# A target density among crystals of three elements

Here the search runs over 11 crystals of three elements, seeking a density of 7.1 g/cm³ within 0.2 g/cm³. We compute one candidate at a time, with r2SCAN in the unnamed code. We already have the mean atomic mass for all candidates. These values are listed here.

\begin{tabular}{lrr}
\hline
candidate & structure & mean atomic mass (u) \\
\hline
MgCd3S4 & P-43m & 61 \\
SiGe2Pb3 & P3m1 & 132 \\
VMoN2 & P-6m2 & 44 \\
GeBi2Te4 & I-4m2 & 143 \\
LiAlO2 & R3m & 16 \\
LaAlO3 & R-3c & 43 \\
Al3RhIr2 & P4/mmm & 95 \\
Ga2In5Sb7 & R3m & 112 \\
Al4CuW & I4/mmm & 59 \\
LiNbO3 & R3c & 30 \\
TiV3S8 & Immm & 38 \\
\hline
\end{tabular}

We choose with a rule drawn from earlier results for crystals of three elements: a higher mean atomic mass mostly means a higher density. Our first choice is MgCd3S4. Its density is 4.1 g/cm³. Too low. The next candidate, Ga2In5Sb7, has a higher mean atomic mass (112 u) and gives 5.6 g/cm³. The result lies below the target. We therefore move to GeBi2Te4, with a higher mean atomic mass of 143 u, and obtain 7.1 g/cm³. Since the result lies within the tolerance, this is the crystal sought and no further candidates need checking.